The task was to find the share of Pb replaced by Sn that brought the mean nearest-neighbour distance of La4Pb3 (I-43d) to 3.2922 Å, within 0.0020 Å. Calculations were done with MACE-MPA-0 in MACE 0.3.16. The available runs covered 0, 16.7, 66.7, 83.3 and 100 % and no other settings.

The search began at 83.3 %, with a result of 3.2699 Å. As the value was too low and the direction unclear, we made a second run at 16.7 %. The result was 3.2934 Å. This was within the tolerance, and the search ended after two runs. By interpolation, the setting for exactly 3.2922 Å was about 20.1 %.